At which strain along [0001] under uniaxial stress does the birefringence of AlN (wurtzite) reach 0.062, within 0.001? Calculations with PBE in Quantum ESPRESSO answer this. The crystal structures had been relaxed with PBEsol before these calculations. Runs can only be done at -1.2, 0, +1.2 and +2.4 %. Nothing in between is available.

At 0 %, the first calculation yields 0.051.

The value is below the target. To find the direction, a second run is made at -1.2 %, giving 0.049.

Since the last step led away from the target, we go to the other side, to +2.4 %, and obtain 0.063.

This lies within the tolerance, and the search ends.

Between the runs, interpolation gives about +2.20 % as the point of exactly 0.062.